We search for the pressure that brings the mean nearest-neighbour distance of GeFe2O4 (spinel) to 1.863 Å, within 0.002 Å, using r2SCAN calculations in the unnamed plane-wave code. Results can be obtained for 0, 3, 6 and 12 GPa, but not for intermediate or other settings.

At 3 GPa, the first run yields 1.866 Å.

The current value is too high, and pressure usually brings the atoms closer together. The search therefore moves to 12 GPa, which yields 1.843 Å.

With the target bracketed by 3 GPa and 12 GPa, the run at 6 GPa gives 1.858 Å.

Settings 3 GPa and 6 GPa are neighbours, and their results lie on either side of the target, 1.863 Å. Neither is within tolerance, so no setting qualifies. The closest result is 1.866 Å, for 3 GPa, and a straight line between the two reaches the target at about 4.1 GPa.